We wish to determine the biaxial strain in the (100) plane that brings the band gap of Si3GeO8 (C2/m) to 6.122 eV, to within 0.020 eV. The calculations are made in GPAW with HSE06@PBE. Before these calculations were made, the structures were relaxed with PBEsol. The available settings are limited to -1, -0.5, 0, +0.5 and +1 %, and the answer must be sought among these.

Our starting point is 0 %, which gives 5.918 eV. We are below the target, and from one result we cannot yet tell the direction. We therefore calculate at +0.5 % as well, with the result 5.814 eV. If we draw a straight line through the last two runs, it meets the target at roughly -0.98 %. We therefore take the nearest available setting, -1 %, and obtain 6.133 eV. The value agrees with the target of 6.122 eV within the tolerance, which concludes the search after three runs.